For Ga6PN5 (Cm), we look for the biaxial strain in the (001) plane that brings the volume per atom to 13.06 Å³, within 0.04 Å³. Each run uses PBEsol in VASP. Here the calculations cover 0, +1.5, +3 and +4.5 % and no other settings.

We start at 0 % and get 12.61 Å³.

Right now we are too low. Here the physics helps: stretching a crystal usually gives it more volume. That points us to +1.5 %, which gives 12.85 Å³.

The linear estimate from the last two runs puts the target at about +2.8 %. So we go to +3 %, the nearest setting we have, which gives 13.08 Å³.

This one lands close enough to 13.06 Å³, inside the tolerance, and the search ends.

Let's put every run in one table, in the order we made them.

| strain (%) | volume per atom (Å³) |
|---|---|
| 0 | 12.61 |
| 1.5 | 12.85 |
| 3 | 13.08 |